**Finding the strain along [110] under uniaxial stress that gives SrC2 (I4/mmm) a chosen transverse strain**

This search looks for the strain along [110] under uniaxial stress that gives SrC2 (I4/mmm) a transverse strain of 0.47 %, to within 0.04 %. Each run is a PBE calculation in the unnamed code. The possible settings are -3, -1.5, +1.5 and +3 %. Values between them were not calculated.

A first calculation at +3 % yields -0.40 %. The result so far was too low. Since a crystal that is stretched in one direction usually shrinks across it, the next run used +1.5 %. It gave -0.21 %. By a linear estimate, the target lies at about -3.9 %. The run is made at -3 %, the nearest possible setting. It yields 0.45 %. The result lies within the tolerance. No further runs were needed.